**Screening crystals that contain zinc for a crystal with a given Debye temperature**

This section identifies a crystal among 13 crystals that contain zinc whose Debye temperature equals 725 K within 10 K. Each candidate is calculated in turn with PBE in the unnamed plane-wave code. The following table collects the volume per atom of each candidate as obtained in earlier calculations.

| candidate | structure | volume per atom (Å³) |
|---|---|---|
| CsYZnTe3 | Cmcm | 37.6 |
| Zn3Cd2Te3Se2 | R3m | 29.6 |
| LaZnSbO | P4/nmm | 21.8 |
| MgZnSi2O6 | R3 | 9.2 |
| MgZnSe2 | P3m1 | 25.3 |
| SrZnO2 | Pnma | 14.2 |
| Zn3CdO4 | P-43m | 13.3 |
| TiZn3 | Cu3Au type | 15.1 |
| ZnGe2O5 | Cmcm | 11.2 |
| La4Mg3Zn | Im-3m | 30.0 |
| ZnHg3Se4 | P-43m | 28.7 |
| ZnAlGaSe4 | I-4 | 25.0 |
| ZnSnP2 | I-42d | 23.2 |

The choice of candidates follows a trend seen in earlier results for crystals that contain zinc. In these, a larger volume per atom usually comes with a lower Debye temperature. The first candidate is ZnAlGaSe4, whose Debye temperature comes out at 258 K. A smaller volume per atom should raise the result, so we calculate MgZnSi2O6, with 9.2 Å³, and find 730 K. The crystal thus meets the target of 725 K, and no further candidate is needed.